Which of the 9 crystals of three elements has a minimum direct gap of 1.531 eV, give or take 0.080 eV? I checked one candidate at a time with rev-vdW-DF2 calculations in CP2K. For each candidate, the volume per atom is known from previous calculations:

| candidate | structure | volume per atom (Å³) |
|---|---|---|
| Sn2Se3S | P3m1 | 26.004 |
| Cs4HgP2 | R-3m | 45.196 |
| CeZr3O8 | Amm2 | 11.826 |
| Ga2AsP | P-4m2 | 22.153 |
| ZrTi3O8 | P-4m2 | 12.235 |
| CaTiO3 | P4mm | 11.814 |
| LiNbO3 | R-3c | 10.897 |
| WSeS | R3m | 19.398 |
| BaAl2Te4 | I422 | 35.685 |

Earlier results for crystals of three elements show that those with a larger volume per atom mostly have a smaller minimum direct gap, so I used that to guide the choice.

First up was ZrTi3O8, with a result of 2.159 eV.

The value was above the target. Going to a larger volume per atom meant Ga2AsP, at 22.153 Å³, which gave 0.660 eV.

Going by a straight line through the last two results, a volume per atom of about 16.390 Å³ should hit the target. That made WSeS, with 19.398 Å³, the next choice, and it gave 1.743 eV.

The search has come to an end without a match. Going by the results so far and the rule that guided the search, the crystal we want should have a volume per atom between 19.398 Å³ and 22.153 Å³, but none of the untried candidates falls in that range. The closest I got was WSeS, at 1.743 eV.